### Finding the biaxial strain in its plane for a set ionisation energy in BiSbTe2Se (single layer)

Runs with PBE in VASP 6.6.1 determine the biaxial strain in its plane at which BiSbTe2Se (single layer) has an ionisation energy of 5.30 eV, within 0.01 eV. Only the settings -1, 0, +1 and +2 % are available for this search.

A first run at 0 % returns 5.20 eV. The value is too low, and a single run gives no direction, so the next run uses -1 %. It yields 5.15 eV. A linear estimate from the last two runs puts the target near +2.0 %. The run at +2 %, the closest setting available, gives 5.30 eV. This lies within the tolerance, so the search stops here.